Using PBEsol in VASP 6.6.1, I vary the biaxial strain in the (001) plane until the birefringence of MgZnO2 (P4/mmm) is 0.0106 to within 0.0010. For this, I am restricted to runs at -0.75, 0, +0.75 and +1.5 %.

I started at 0 % and got 0.0031.

The value is below the target. To find out which way to move, I ran +0.75 %, which gives -0.0039.

A straight line through the last two runs reaches the target at about -0.80 %. The nearest setting available is -0.75 %, which gives 0.0102.

Close enough to 0.0106. Search done.